The question is which strain along [0001] under uniaxial stress gives Si3N4 (P6_3/m) a volume per atom of 10.260 Å³, within 0.008 Å³. Runs at several settings with r2SCAN+rVV10 in VASP answer it. For reference, the available settings are -2.4, -1.6, -0.8 and 0 %, and no others.

Starting at 0 %, the calculation gives 10.366 Å³. So far the result is too high, and stretching a crystal usually gives it more volume. The search therefore continues with -0.8 %, and the value becomes 10.314 Å³.

The last two points define a straight line that meets the target at about -1.63 %. At -1.6 %, the closest available setting, the value is 10.259 Å³. The result meets the target within the tolerance, which ends the search after three runs.